# Reaching a set band gap in As2Te3 (single layer) by changing the biaxial strain in its plane

The question is at which biaxial strain in its plane the band gap of As2Te3 (single layer) reaches 0.70 eV, within 0.03 eV. We answer it with HSE06@PBE calculations in GPAW 26.7.0. The crystal structures were relaxed beforehand with r2SCAN, a different method from the one used here. Any run has to use one of 0, +1.2, +2.4 and +4.8 %. Settings in between are not available.

Starting from 0 %, we obtain 0.91 eV. The first run used an end of the available range and gave a value above the target. Only settings on one side remain, so +1.2 % is run next. It gives 0.85 eV. The linear estimate from the last two runs is about +4.2 %. The nearest setting we can use is +4.8 %: 0.63 eV. With the target between +1.2 % and +4.8 %, we pick +2.4 % in the middle range and get 0.78 eV. Between +2.4 % and +4.8 %, which are neighbours, the result passes through 0.70 eV. Still, neither run is within the tolerance. We report +4.8 % as the closest, at 0.63 eV. A straight line between the two points gives about +3.7 % for the target.